### Search among crystals of four elements for a prescribed formation energy

PBEsol calculations in GPAW are used to identify, among 13 crystals of four elements, a crystal whose formation energy equals −2.71 eV/atom within 0.10 eV/atom. One candidate is calculated at a time.

Values of the volume per atom from earlier calculations are given below for all candidates.

```
candidate   structure  volume per atom (Å³)
Ba2BiAsO6       Fm-3m                14.439
LaZnGaPt          R3m                20.913
Hf2GeSnO8        Immm                11.686
NaMgHBr2         Pmmm                20.773
YScNb2O8           P2                11.387
MgAu2SnS4         I-4                23.093
Cu2ZnSnSe4      I-42m                22.726
Na2ZnSnO4        C2/m                11.434
La2ScRuO6      P4/mmm                12.497
BiSbTe2S          R3m                28.308
RbAuIBr2          P-1                34.821
Na2SnPbI6      P4/mmm                46.769
BaAl2PbO6       I-42m                11.202
```

For crystals of four elements, it is known from earlier results that the formation energy is mostly higher where the volume per atom is larger. This relation is applied when candidates are chosen.

Ba2BiAsO6 is calculated first and gives −2.01 eV/atom. The value exceeds the target, so a candidate with a smaller volume per atom is chosen. For YScNb2O8 (11.387 Å³), −3.20 eV/atom is obtained. Linear estimation based on the last two results indicates a volume per atom of roughly 12.644 Å³. The candidate nearest to this, La2ScRuO6 at 12.497 Å³, results in −2.75 eV/atom. This crystal is therefore the one sought, and the search was ended after three runs.